### Screening crystals of space group P-43m that contain phosphorus for a given bulk modulus

Using MACE 0.3.16 with MACE-MPA-0, the bulk modulus is calculated for candidates from 9 crystals of space group P-43m that contain phosphorus, one at a time, until one reaches 79.38 GPa within 3.00 GPa.

The candidates and their mean nearest-neighbour distance, as obtained in earlier calculations, are tabulated below.

```
candidate	mean nearest-neighbour distance (Å)
Zn3Sb2P4	2.5806
Si3P4	2.2808
InB3P4	2.0960
Hg3Sb2P4	2.6728
Mg4Cu4AsP3	2.5218
KSrIn3P4	2.7943
GaB3P4	2.0376
AlB3P4	2.0320
In4AsP3	2.6022
```

Among crystals of space group P-43m that contain phosphorus, a larger mean nearest-neighbour distance has mostly gone with a lower bulk modulus in earlier results. This trend is used to choose which candidate to try. The first candidate is GaB3P4, whose bulk modulus comes out at 121.46 GPa. The result lies above the target. The next choice, Mg4Cu4AsP3, has a larger mean nearest-neighbour distance of 2.5218 Å and gives 77.83 GPa. That matches the target of 79.38 GPa to within tolerance, so this crystal is the one sought, found after two runs.